Question: at which share of Ca replaced by Sr does the density of Ca4InBi (P4mm) reach 4.051 g/cm³, within 0.050 g/cm³? Answered by calculations with r2SCAN in VASP. Only the following settings are open for runs: 0, 37.5, 50, 87.5 and 100 %.

First run at 0 %: 3.945 g/cm³.

The starting setting was the end of the available range, and its value was too low. The search can move in one direction only. Next: 50 %, giving 4.278 g/cm³.

Between 0 % and 50 %: next setting 37.5 %, result 4.204 g/cm³.

0 % and 37.5 % are adjacent settings. The target 4.051 g/cm³ lies between their results, but neither is within tolerance. Closest: 0 %, with 3.945 g/cm³. Linear interpolation between the two reaches the target at about 15 %.